The question here is which of 12 crystals that contain germanium has a band gap of 3.35 eV, to within 0.20 eV. I calculated the band gap of the candidates one after another with PBE+D3(BJ), using CP2K. The crystal structures were relaxed beforehand with PBE. The table below gives the known mean atomic mass of every candidate.

\begin{tabular}{lrr}
\hline
candidate & structure & mean atomic mass (u) \\
\hline
Zn3Ga2GeO8 & Cm & 38.3 \\
Ge3C & P-6m2 & 57.5 \\
GeO2 & rutile & 34.9 \\
Ge2N2O & Cmc2\_1 & 37.9 \\
Ga2Cd3GeO8 & Cm & 48.4 \\
Cu2GeSe3 & Imm2 & 72.8 \\
ZnGeO3 & R-3 & 37.2 \\
Li2Al2Si3GeO12 & P1 & 20.8 \\
Si3GeN4O2 & P1 & 24.5 \\
SiGe3N4O2 & P1 & 33.4 \\
Si6GeSnO16 & Fmmm & 25.7 \\
SiGe3O8 & P2/m & 31.2 \\
\hline
\end{tabular}

I chose candidates using a trend seen in earlier results for crystals that contain germanium: those with a higher mean atomic mass mostly have a smaller band gap. The search opened with Ge2N2O, which yielded 2.59 eV. With the result too low, I selected SiGe3O8, which has a lower mean atomic mass of 31.2 u. It yielded 1.81 eV. The result for SiGe3O8 moved away from the target, contrary to the rule of thumb, so the mean atomic mass is evidently not all that matters. I continued the search nonetheless. Since the result is below the target, the next candidate was Li2Al2Si3GeO12, with a lower mean atomic mass of 20.8 u. This gave 4.49 eV. A linear estimate from the last two results places the target near a mean atomic mass of 25.2 u. The nearest remaining candidate is Si6GeSnO16, with 25.7 u, which gave 3.28 eV. This matches the target of 3.35 eV within the tolerance, so the search ended here after four runs.